The task is to find the strain along [110] under uniaxial stress at which GeSn3C2 (I-4m2) has a uniaxial stress of 0.9 GPa. A deviation of 0.2 GPa is allowed. Each run is a calculation with PBEsol, done in VASP 6.6.1. Only the following settings can be computed: -2, -1, +1 and +2 %.

The first run is at -1 %. It gives -1.0 GPa. The value so far is too low. We know that more stretching needs more tensile stress. So the next setting is +2 %, on the side this points to. It gives 2.1 GPa.

A linear estimate from the last two runs gives about +0.8 %. The nearest available setting is +1 %. There we get 1.0 GPa. This meets the target of 0.9 GPa within the tolerance. The search took three runs.